There are 9 crystals of space group F-43m to choose from. We want one with a band gap of 3.588 eV, give or take 0.200 eV. We calculate one candidate at a time with G0W0@PBEsol in VASP 6.6.1. Before these calculations, the structures had been relaxed with a different method, PBEsol.

We already know the mean atomic mass for all candidates. The table shows these values.

```
candidate   mean atomic mass (u)
CaSO4                       22.7
CsKPtF6                     53.5
Li2AlPd                     36.8
RbKTiCl6                    42.8
KNaGeF6                     27.6
CsRbPdCl6                   59.7
CsRbSnBr6                   90.7
SrCaHfGeO6                  47.5
ZnSO4                       26.9
```

Earlier results for crystals of space group F-43m show a trend. Those with a higher mean atomic mass mostly have a smaller band gap. I used this to choose the next candidate.

The search begins with CsRbSnBr6. Its band gap is 3.073 eV. The value is too low, so the next crystal needs a lower mean atomic mass. We try CsRbPdCl6 (59.7 u) and get 3.501 eV. It meets the target within the tolerance. The search needed two runs to find this crystal.